We want to find the biaxial strain in the (110) plane at which NaCl (rock salt) has a volume per atom of 22.945 Å³, give or take 0.050 Å³. The runs use PBE in VASP 6.6.1. The settings available for a run are -1.2, 0, +1.2 and +2.4 %, and nothing in between.

Running at -1.2 % first, we obtain 22.607 Å³. The result so far is too low. Since stretching a crystal usually gives it more volume, the next run moves to +1.2 %, which gives 23.324 Å³. Drawing a straight line through the last two points puts the target near -0.1 %. We run at 0 %, the closest setting we can use, and get 22.961 Å³. This meets the target within the tolerance. The search took three runs in total.

Every run so far appears in the table below, in the order in which it was made.

| strain (%) | volume per atom (Å³) |
|---|---|
| -1.2 | 22.607 |
| 1.2 | 23.324 |
| 0 | 22.961 |